The aim was to find the shear strain between [0001] and [11-20] at which the mean nearest-neighbour distance of NbN (WC type) reached 2.203 Å within 0.002 Å. This was determined from r2SCAN calculations in VASP. The grid of settings comprised 0, +1.5, +3 and +4.5 % only.

A first calculation was made at 0 % and gave 2.230 Å. Since the result from the extreme setting used first was too high, all remaining candidates lay on one side of it. The run with +3 % followed and yielded 2.203 Å. This agreed with the target of 2.203 Å within the tolerance, and no more runs were needed after two runs.